We look for the biaxial strain in the (100) plane that gives BaBiO3 (C2/m) a volume per atom of 17.30 Å³, within 0.04 Å³. Each run is a PBE calculation in GPAW. Runs were possible at a fixed set of settings only. These were 0, +1, +2 and +3 %.

At +3 %, the calculation gives 17.78 Å³. The search tries +2 % next and gets 17.54 Å³. The reason for this choice is simple. The value was too high, and stretching a crystal usually gives it more volume. Fitting a straight line to the last two runs gives about +1.0 %. So the next run is at +1 %. It gives 17.30 Å³. The value is within the tolerance. No further runs are needed.